# Adjusting biaxial strain in its plane to bring Mo2Te3S (single layer) to a target maximum zone-centre phonon frequency without LO shift

I want the biaxial strain in its plane at which Mo2Te3S (single layer) has a maximum zone-centre phonon frequency without LO shift of 452 cm⁻¹, to within 1 cm⁻¹. The runs are Stillinger-Weber calculations in LAMMPS. Runs are possible at 0, +1.2, +2.4 and +4.8 % only, so I have to work with those points.

At 0 % the first run gives 458 cm⁻¹. My first run was at one end of the range of settings, and its value came out too high. That leaves only settings on one side, so I ran +2.4 % next. It gives 452 cm⁻¹. That is inside the tolerance, and I need no further runs.